My aim was to find a crystal among 9 crystals that contain scandium with a volume per atom of 13.79 Å³, allowing a deviation of 0.30 Å³. Each candidate was calculated separately with PET-OMat-S in UPET 0.3.1. The table below lists the mean atomic mass of each candidate, which was already known.

| candidate | mean atomic mass (u) |
|---|---|
| Lu2YScO6 (R3) | 57.98 |
| Y2Sc2AlInN6 (Cm) | 41.13 |
| NaScZn4P4 (P2/m) | 45.34 |
| Y2ScGa2InN6 (Cm) | 46.76 |
| Sc2Al2InN5 (C2/m) | 32.87 |
| Y2ScInN4 (I4/mmm) | 49.20 |
| Sc2Se3 (Immm) | 65.37 |
| Sc2AlBN4 (Pm) | 22.97 |
| ScInC3N6 (Cm) | 25.44 |

Among crystals that contain scandium, a higher mean atomic mass mostly goes with a larger volume per atom, according to earlier results. This helped me decide which candidate to try. I started with Y2ScGa2InN6, which gave 12.52 Å³. This was too low, so I chose a crystal with a higher mean atomic mass next: Y2ScInN4, whose mean atomic mass is 49.20 u. It gave 13.63 Å³. This crystal is the one I was looking for, so the search ended there.